Which share of Nb replaced by Ta gives Nb (bcc) a bulk modulus of 196 GPa, within 1 GPa? Runs with PBEsol in VASP 6.6.1 settle this. Restrict the search to 0, 25, 50, 75 and 100 %, since these are the only settings at which runs can be carried out.

Starting at 0 %, the calculation gives 184 GPa. Since the first run was already at an end of the range and came out too low, all remaining settings lie on one side. 25 % is next and gives 190 GPa. Linearly, the target would lie at about 50 %. The closest setting available is 50 %. It gives 196 GPa. That lies within the tolerance, and the search is complete after three runs.

The following table sets out each run in turn, in the order in which the calculations were made.

| share replaced (%) | bulk modulus (GPa) |
|---|---|
| 0 | 184 |
| 25 | 190 |
| 50 | 196 |